Problem: find one of 13 crystals that contain caesium with a minimum direct gap of 1.4 eV, allowing 0.2 eV. Calculations use WC in SIESTA, one candidate at a time. Values of formation energy for the candidates, known from earlier calculations, are given in the table.

| candidate | structure | formation energy (eV/atom) |
|---|---|---|
| CsBr | P6_3/mmc | -2.0672 |
| Cs4NiPdAs4 | C2/m | -0.5618 |
| Cs2GeSnI6 | P4/m | -1.2283 |
| Cs2GeSnBr6 | P4/m | -1.4474 |
| CsBr | rock salt | -2.1336 |
| CsPbBr2Cl | P4/mmm | -1.5826 |
| Cs2IBr | Heusler | -2.0235 |
| CsLi3S2 | P-3m1 | -1.0689 |
| CsNaSe | P4/nmm | -0.9338 |
| CsInS2 | I4/mcm | -1.0510 |
| Cs2BrF | Heusler | -2.3197 |
| CsCu2F3 | Cmcm | -1.5561 |
| CsRbHfF6 | P3m1 | -3.7085 |

In earlier results for crystals that contain caesium, crystals with a higher formation energy mostly have a smaller minimum direct gap. This rule, which applies to crystals that contain caesium, directs the search.

The first run concerns CsRbHfF6 and gives 7.5 eV.

The value exceeds the target, so the choice moves to a higher formation energy. Cs2GeSnBr6 (-1.4474 eV/atom) gives 0.4 eV.

A straight line through the last two results puts the target at a formation energy of about -1.7659 eV/atom. Of the remaining candidates, CsPbBr2Cl comes nearest (-1.5826 eV/atom). It gives 1.5 eV.

The condition is satisfied, and the search is complete after three runs.